We wanted to find the thickness of a film with (11-20) faces at which the mean nearest-neighbour distance of AlN (wurtzite) came to 1.8492 Å, within 0.0010 Å, and answered this with CHGNet 0.3.0 calculations in the chgnet package. Calculations were limited to the settings 4.7, 6.2, 7.8 and 9.4 Å.

The first run, at 9.4 Å, gave 1.8561 Å. With the first run at the end of the available range and its result too high, every remaining candidate lay on one side. We took 6.2 Å next and obtained 1.8343 Å. The target lay between the results at 6.2 Å and 9.4 Å, so the next run was made at 7.8 Å, between the two. It gave 1.8492 Å. This fell within the tolerance, so the search was complete after three runs.

The table below lists every run described above, in the order in which it was carried out.

```
thickness (Å)  mean nearest-neighbour distance (Å)
9.4                                         1.8561
6.2                                         1.8343
7.8                                         1.8492
```